I looked for the biaxial strain in the (010) plane at which the minimum direct gap of Ga2SiO5 (Pnnm) hits 3.204 eV (tolerance 0.008 eV), using PBE in CP2K 2026.2. Runs are only available at -0.5, 0, +0.5 and +1 %.

First run at 0 %, result 3.147 eV.

That is too low, and one run doesn't tell which way to go, so I tried -0.5 %: 3.202 eV. That is within the tolerance, so the search stops here.